### A search among crystals of space group C2/m for a target band gap

Which of 8 crystals of space group C2/m has a band gap of 3.663 eV, within a tolerance of 0.200 eV? To answer this, the band gap of individual candidates is calculated in turn with WC in FLEUR. Structural relaxation had been carried out beforehand with PBE+D3(BJ), and the resulting structures were used without further change. Values of the mean atomic mass, available beforehand for every candidate, are collected in the table below.

```json
[
  {"candidate": "InAuCl4", "mean atomic mass (u)": 75.6},
  {"candidate": "Se", "mean atomic mass (u)": 79.0},
  {"candidate": "MgZnCl4", "mean atomic mass (u)": 38.6},
  {"candidate": "MgCdCl4", "mean atomic mass (u)": 46.4},
  {"candidate": "HfSnS4", "mean atomic mass (u)": 70.9},
  {"candidate": "InAgCl4", "mean atomic mass (u)": 60.7},
  {"candidate": "As2Te2Se", "mean atomic mass (u)": 96.8},
  {"candidate": "Mg2ZnCl6", "mean atomic mass (u)": 36.3}
]
```

For crystals of space group C2/m, previous results suggest that the mean atomic mass and the band gap tend to move in opposite directions: those with a higher mean atomic mass mostly have a smaller band gap. This serves as a guide in the present search. The first candidate is Se, with a band gap of 0.000 eV. Since the result falls short of the target, the next candidate is chosen with a lower mean atomic mass. This is MgZnCl4, with a mean atomic mass of 38.6 u, and its calculation yields 4.269 eV. The straight line defined by the last two results reaches the target at a mean atomic mass of approximately 44.3 u. The next calculation is therefore made for MgCdCl4, whose mean atomic mass of 46.4 u is closest, and gives 3.786 eV. The deviation from the target lies within the tolerance. This crystal is accordingly the one sought, found after three runs.